Among 10 single layers, a crystal with a band gap of 2.3 eV is sought, with a tolerance of 0.1 eV. Each candidate is calculated in turn, using HSE06+D3 in VASP. The table below lists the mean nearest-neighbour distance for each candidate. The values come from earlier calculations.

| candidate | mean nearest-neighbour distance (Å) |
|---|---|
| HfW2O8 | 1.788 |
| AsSe2 | 2.362 |
| InSiTe3 | 2.562 |
| SiBiTe3 | 2.599 |
| CaCl2O4 | 1.681 |
| BiSe2 | 2.564 |
| ScSiTe3 | 2.553 |
| Mg2Al2Se5 | 2.452 |
| SbSe2 | 2.489 |
| SiTe2 | 2.509 |

For single layers, earlier results link mean nearest-neighbour distance and band gap. Those with a larger mean nearest-neighbour distance mostly have a smaller band gap. This relation guides the choice.

The first calculation is for SiBiTe3. It yields a band gap of 2.0 eV. Since the result is too low, SiTe2 is chosen next for its smaller mean nearest-neighbour distance of 2.509 Å. It yields 2.2 eV. The target was 2.3 eV, and this result lies within the tolerance. This crystal is therefore the one that was sought.